One at a time, 13 crystals of four elements are examined with PBE+D3(BJ) in CP2K 2026.2 to find a crystal whose volume per atom comes to 33.881 Å³, within 0.900 Å³.

The table below gives the known mean atomic mass of every candidate.

\begin{tabular}{lrr}
\hline
candidate & structure & mean atomic mass (u) \\
\hline
GaInSbN & P3m1 & 80 \\
CsPbBr2Cl & P4/mmm & 107 \\
Cs2InAgBr6 & Fm-3m & 97 \\
AlB7P2N6 & Pm & 16 \\
GaIn2Sb2P & Imm2 & 96 \\
GaB5P3N3 & Amm2 & 22 \\
Rb3KCl2F2 & Pm & 51 \\
Ga3InAs3P & Pm & 72 \\
GeSnSe3S & P1 & 77 \\
SiGeSn2O8 & Imm2 & 39 \\
AlGa2InAs4 & P-4m2 & 73 \\
CdCu2SnTe4 & I-42m & 109 \\
Bi2Sb2Te5S & Pm & 133 \\
\hline
\end{tabular}

Among crystals of four elements, previous calculations indicate that a higher mean atomic mass usually goes with a larger volume per atom. This trend informs which candidate to examine next. The search starts with AlB7P2N6, which gives 11.755 Å³. With the value below the target, CsPbBr2Cl is chosen for its higher mean atomic mass of 107 u. Its result is 39.928 Å³. The target should lie near a mean atomic mass of 87 u, by a straight line through the last two results. GaInSbN has 80 u, the nearest value left. The calculation gives 22.030 Å³. A linear estimate from the last two results gives a mean atomic mass of about 98 u. Cs2InAgBr6 is nearest among those left. Its mean atomic mass is 97 u, and it gives 33.894 Å³. This crystal is therefore the one sought, and the search ends here.